The question considered here is which of 13 crystals of space group P3m1 reaches a minimum direct gap of 0.762 eV to within 0.060 eV. Calculations in SIESTA with WC address it, candidate by candidate. For each candidate, the volume per atom has been determined in previous calculations, as summarised in the table below.

\begin{tabular}{lr}
\hline
candidate & volume per atom (Å³) \\
\hline
AlBN2 & 8.269 \\
MgCd2Se2S & 20.825 \\
ZrSi5C6 & 11.395 \\
ZnPbSeS & 28.118 \\
Zn3CdSeS3 & 21.611 \\
Ga3As2P & 22.287 \\
Ga5InAs3P3 & 22.626 \\
AlAgS2 & 18.199 \\
Ga2AsP & 21.762 \\
ZnSnTeSe & 32.888 \\
AlGa5N6 & 11.383 \\
HgPbTeSe & 35.370 \\
MgPb2Se2S & 25.228 \\
\hline
\end{tabular}

In selecting candidates, use is made of the observation, based on earlier results for crystals of space group P3m1, that a larger volume per atom is mostly associated with a smaller minimum direct gap.

1. As the first candidate, AlAgS2 is calculated, yielding a minimum direct gap of 1.801 eV.
2. The result is above the target, which points to a crystal with a larger volume per atom. For MgPb2Se2S, with a volume per atom of 25.228 Å³, the value obtained is 0.726 eV.

This crystal is therefore the one that was sought, and the search ends after two runs.